To locate the pressure that brings the lattice parameter c of Al2CoCu (P4/mmm) to 5.91 Å (tolerance 0.01 Å), we carried out a series of PBE calculations with VASP 6.6.1. Calculations are available only at the following settings: 0, 2, 4 and 8 GPa.

At 0 GPa, the calculation gives 5.97 Å. It is known that pressure usually shortens the lattice parameters. As the value so far was too high, the search moved to 2 GPa, where the result was 5.94 Å. Drawing a straight line through the two most recent runs gives an estimate of about 4.0 GPa. The nearest setting available is 4 GPa, which yields 5.91 Å. The tolerance is thus satisfied, and the search terminates after three runs.